Screening crystals that contain tin by maximum zone-centre phonon frequency without LO shift

Task: which of 14 crystals that contain tin has a maximum zone-centre phonon frequency without LO shift of 852.06 cm⁻¹, within 30.00 cm⁻¹? We calculate the maximum zone-centre phonon frequency without LO shift with SevenNet-0 in SevenNet 0.13.0, one candidate at a time. The table below shows the volume per atom for each candidate. These values come from earlier calculations.

```
candidate   structure  volume per atom (Å³)
Zn2SnF6         P-62m                 14.57
TiSnH6          Fm-3m                 12.67
InCuSn2O6        Amm2                 13.73
SiGe2SnO8          P3                 19.07
TiSnPb2O6       Fm-3m                 13.27
Li2Au3Sn         C2/m                 17.80
ZrSnPb2O6        I4mm                 14.63
CdSnO3             Cm                 13.05
Si5Ge3Sn2          Cm                 23.94
ZnSnO3         I4/mcm                 12.24
Ti2SnPbO6         R32                 12.38
Zn2SiSnAs4       Ama2                 24.50
SrLa2Sn3O9      P-3m1                 15.22
MgCdSn2O4        P3m1                 17.13
```

For crystals that contain tin, earlier results show that a larger volume per atom mostly goes with a lower maximum zone-centre phonon frequency without LO shift. We use this to pick the next candidate.

For TiSnPb2O6, the first candidate, the maximum zone-centre phonon frequency without LO shift is 765.83 cm⁻¹. The value is below the target. So the next crystal should have a smaller volume per atom. Ti2SnPbO6 has 12.38 Å³, and it gives 748.49 cm⁻¹. The result for Ti2SnPbO6 moved away from the target. This goes against the rule of thumb. So the volume per atom is not all that counts. We continue the search. Since the value falls short of the target, the next candidate should have a smaller volume per atom. I chose ZnSnO3 (12.24 Å³) and obtained 867.63 cm⁻¹. This value is close enough to 852.06 cm⁻¹. We have found our crystal.